### Screening copper-doped crystals for a target gap between filled and empty levels

Which of 11 copper-doped crystals has a gap between filled and empty levels of 2.8 eV, within 0.1 eV? The gap between filled and empty levels is calculated for one candidate at a time, with HSE06 in the unnamed plane-wave code. Earlier calculations give the change in volume per atom of each candidate. The table lists these values.

```
candidate,crystal structure,defect,change in volume (%)
Ni2SiO4,spinel,"Cu-doped, cell of 28 atoms",0.27
Ba2ZnAsN,P2_1/m,"Cu-doped, cell of 40 atoms",-0.29
BaMgF4,Cmc2_1,"Cu-doped, cell of 24 atoms",0.12
Mg2AlAgS4,I-42m,"Cu-doped, cell of 40 atoms",-1.09
WO3,P6/mmm,"Cu-doped, cell of 24 atoms",-1.50
Mg2ZnSe2S,Cmc2_1,"Cu-doped, cell of 48 atoms",-0.17
GaSb,zinc blende,"Cu-doped, cell of 32 atoms",-0.95
In2O3,R-3c,"Cu-doped, cell of 30 atoms",-2.19
Ga2O3,C2/m,"Cu-doped, cell of 30 atoms",0.06
LiTaO3,R3c,"Cu-doped, cell of 70 atoms",0.53
Si2N2O,Cmc2_1,"Cu-doped, cell of 40 atoms",1.30
```

Earlier results for copper-doped crystals show a trend. Those with a larger change in volume per atom mostly have a larger gap between filled and empty levels. We use this to guide the choice.

The search begins with Cu-doped WO3. Its gap between filled and empty levels is 0.0 eV. Too low. A crystal with a larger change in volume per atom is next. Cu-doped Ni2SiO4 has 0.27 % and gives 2.8 eV. This is the crystal we were looking for. No more candidates are needed.